## Pressure and the lattice parameter c of LaScAl2O6 (P4/mmm): locating a target value

Exercise: at which pressure does the lattice parameter c of LaScAl2O6 (P4/mmm) reach 7.397 Å, within 0.008 Å? We answer this with calculations using PBE in VASP 6.6.1. Calculations are available only at 0, 5, 10 and 15 GPa.

Start with 0 GPa. The calculation returns 7.454 Å.

The value so far is too high. We know that pressure usually shortens the lattice parameters. So the next setting is 5 GPa, on the side this points to. It gives 7.392 Å.

This is within the tolerance, so the search ends.